Tuning of the minimum direct gap of Ge3N4 (I-43d) by biaxial strain in the (111) plane

Sought is the biaxial strain in the (111) plane at which Ge3N4 (I-43d) has a minimum direct gap of 2.65 eV, within 0.03 eV. Calculations with r2SCAN in GPAW are used. The crystal structures were relaxed with PBEsol before these calculations. The settings available for runs are limited to -1.5, -0.75, 0, +0.75 and +1.5 %.

A first run is made at 0 %, giving 2.46 eV. The value is too low. To find which way to go, a run at +1.5 % is made, giving 2.08 eV. Linear estimation from the last two runs gives about -0.75 %. The run is made at -0.75 %, the closest available, with the result 2.58 eV. The direction was right, but the change was too small. At -1.5 %, further on, 2.67 eV is obtained. This is within the tolerance, and the search ends. Interpolation between the runs places exactly 2.65 eV at about -1.333 %.